Target: a minimum direct gap of 1.72 eV, within 0.03 eV. Candidates: 11 crystals that contain magnesium. Each is calculated in turn with r2SCAN in VASP.

The table below gives the mean nearest-neighbour distance of every candidate. These values come from earlier calculations.

| candidate | structure | mean nearest-neighbour distance (Å) |
|---|---|---|
| MgCd2HgS4 | Cm | 2.50 |
| MgCd5SeS5 | Cm | 2.52 |
| MgZnCd2S4 | Cm | 2.42 |
| MgHgS2 | R-3m | 2.39 |
| MgCdPb2O4 | Pm | 2.08 |
| MgZn2O3 | Imm2 | 1.97 |
| MgSnPbS3 | P3m1 | 2.79 |
| MgZnCd2S4 | R3m | 2.43 |
| MgZnCd2Te4 | Cm | 2.74 |
| CaMg2Sb2 | P-3m1 | 2.93 |
| BaMg2Sb2 | P-3m1 | 3.03 |

For crystals that contain magnesium, earlier results indicate that the minimum direct gap is mostly smaller where the mean nearest-neighbour distance is larger. The search uses this to decide which candidate to try. The search starts with MgZnCd2S4 (Cm). The result is 2.16 eV. Above the target. A larger mean nearest-neighbour distance is needed, so MgZnCd2Te4 comes next, with 2.74 Å. Its result is 1.62 eV. Too low. Next is a crystal with a smaller mean nearest-neighbour distance, MgCd5SeS5 at 2.52 Å. Result: 1.74 eV. That matches 1.72 eV. Search done after three runs.